Among 13 crystals that contain niobium, the aim is to find one with a density of states near the Fermi level of 1.249 states/eV per atom, within 0.030 states/eV per atom, calculating one candidate at a time with PBEsol in VASP. Values of the volume per atom, known from earlier calculations, are collected below for all candidates.

```
candidate    structure  volume per atom (Å³)
NbVN2             Pmm2                   9.5
TaNbMoC3          Imm2                  10.7
Nb3Al2Mo3          R32                  15.9
Ta2NbPN2            Pm                  13.1
SrCaNb2O6        Fm-3m                  12.8
NbRuN2            Pmm2                  10.5
NbSn2B             R3m                  18.6
Hf2TiNb2N5        Immm                  10.6
Nb4AlSiN2        P-6m2                  13.5
HfNb2WN4          Pmm2                  10.5
Nb2PtW            Amm2                  16.3
NbCoAgRu          Pmmm                  14.1
Nb3Ag       Cu3Au type                  17.2
```

The choice of the next candidate draws on earlier results for crystals that contain niobium: there, a larger volume per atom mostly accompanies a higher density of states near the Fermi level. A first calculation for NbRuN2 yields 0.496 states/eV per atom. Since the value is too low, a crystal with a larger volume per atom is chosen next. This is Nb3Ag, with 17.2 Å³, and it gives 1.262 states/eV per atom. Here the tolerance is met, and this crystal is the one that was looked for.